This search goes through 12 crystals of two elements looking for a Debye temperature of 508.5 K, within 30.0 K. We run PBEsol in CP2K 2026.2 on one candidate at a time. Here is the mean atomic mass of each candidate, which we already know:

```
candidate             mean atomic mass (u)
LiSc (CsCl type)                     25.95
TiB2 (P6/mmm)                        23.16
LiPb (P4/mmm)                       107.07
Zn2Pt (antifluorite)                108.61
LaN (rock salt)                      76.46
SiO2 (rutile)                        20.03
TaPt3 (Cu3Au type)                  191.55
PtSb (NiAs type)                    158.42
WMo (CsCl type)                     139.90
ZrO2 (P4_2/nmc)                      41.07
SrCl2 (fluorite)                     52.84
WO3 (ReO3 type)                      57.96
```

For crystals of two elements, past results suggest that a lower Debye temperature usually comes with a higher mean atomic mass. We pick candidates with that in mind.

First up is SrCl2, with a Debye temperature of 237.3 K. The result is below the target, so the next pick has a lower mean atomic mass. That is SiO2, with 20.03 u, and it gives 949.0 K. Drawing a straight line through the two latest results, the target should sit at a mean atomic mass of roughly 40.34 u. Among those left, ZrO2 is nearest at 41.07 u. Its result is 528.9 K. This is the one we were looking for, found after three runs.